Determination of the pressure at which AlBP2 (P-4m2) attains a specified volume per atom

Calculations with PBEsol in VASP are used to establish the pressure that gives AlBP2 (P-4m2) a volume per atom of 14.1 Å³, to within 0.1 Å³. Only the settings 0, 5, 10, 15 and 20 GPa can be used for runs.

The initial run is carried out at 5 GPa and gives 15.1 Å³. A value that is too high has been obtained up to this point. Given that pressure lowers the volume per atom, the next run is made at 10 GPa. The result is 14.6 Å³. From a straight line through the two latest points, the target is expected at about 15.0 GPa. A run at 15 GPa, the nearest possible setting, gives 14.1 Å³. The tolerance is met, and no further runs are needed. In all, three runs were made.